One at a time, 14 crystals that contain lutetium are calculated with SevenNet-0 in SevenNet until one gives a mean nearest-neighbour distance of 2.35 Å within 0.04 Å.

The table below lists the known mean atomic mass of every candidate.

```
candidate    structure  mean atomic mass (u)
LuRh3B2         P6/mmm                 84.22
Lu2YN3            Immm                 80.14
LuBiSb              C2                168.57
Na3LuCdSe4       P-43m                 74.69
Lu2InNi2        P4/mbm                116.43
Ba2LuCu3O6      P4/mmm                 61.36
LaLu5Al2O12         Cm                 62.99
LuYO3            P-3m1                 62.37
LuAg2RuO4         C2/m                 69.47
LuYO2F2            R3m                 55.65
LiLu2Pt        Heusler                137.99
LaLuAl2O6       P4/mmm                 46.38
LaLu2AlO6           R3                 61.18
CsLuC2O6          C2/c                 42.79
```

The choice of candidates relies on a trend from earlier results for crystals that contain lutetium: a higher mean atomic mass mostly goes with a larger mean nearest-neighbour distance.

1. The calculation for Ba2LuCu3O6 comes first and returns 2.08 Å.
2. Since the value is too low, LuRh3B2 is tried next, having a higher mean atomic mass of 84.22 u. It yields 2.35 Å.

The result matches the target of 2.35 Å, so this crystal is the one sought.